**Matching a required bulk modulus within a set of crystals that contain zinc**

The question considered is which of 8 crystals that contain zinc reaches a bulk modulus of 69.1 GPa, with a tolerance of 3.0 GPa. The bulk modulus is computed candidate by candidate, with PBE in the unnamed code. The formation energy of each candidate is known from earlier calculations and is listed below.

```
candidate	structure	formation energy (eV/atom)
MgZnO2	P-4m2	-2.011
ZnHg3Se4	P-43m	-0.326
Mg4ZnO5	R-3m	-2.401
ZnHg2Te2S	Cm	-0.275
Zn4Cd3HgSe8	R3m	-0.591
Mg2ZnCdO4	Cm	-1.892
Mg3Zn3TeSe3S2	P31m	-0.954
Zn2Cd2TeSe3	Pmm2	-0.595
```

For crystals that contain zinc, earlier results indicate that formation energy and bulk modulus mostly move in opposite directions. Candidates with a higher formation energy are therefore expected to have a lower bulk modulus.

For Mg4ZnO5, the first crystal calculated, the bulk modulus is 152.1 GPa.

To bring the result down, a crystal with a higher formation energy is chosen, namely Zn2Cd2TeSe3 at -0.595 eV/atom, and it yields 46.8 GPa.

A linear estimate from the last two results places the target near a formation energy of -0.977 eV/atom. The closest remaining candidate is Mg3Zn3TeSe3S2, at -0.954 eV/atom, which yields 50.6 GPa.

This result is too low. A crystal with a lower formation energy is therefore next. This is Mg2ZnCdO4, with a formation energy of -1.892 eV/atom. It gives 109.7 GPa.

The search ended without a match. Taken together, the results so far and the search rule place the wanted crystal at a formation energy between -1.892 eV/atom and -0.954 eV/atom, but none of the untried candidates falls in that range. The closest result was that of Mg3Zn3TeSe3S2, at 50.6 GPa.